This search varies the pressure for Al3Pt2 (P-3m1) until its mean nearest-neighbour distance comes within 0.003 Å of 2.483 Å. Each run uses WC in SIESTA 5.4.2. Runs are possible only at 0, 5, 10 and 15 GPa.

The first run, at 0 GPa, gives 2.529 Å. The current result is too high. It is known that pressure usually brings the atoms closer together. This points to 10 GPa, which gives 2.482 Å. That is within the tolerance. The search ends after two runs. The runs, interpolated, place exactly 2.483 Å at roughly 9.79 GPa.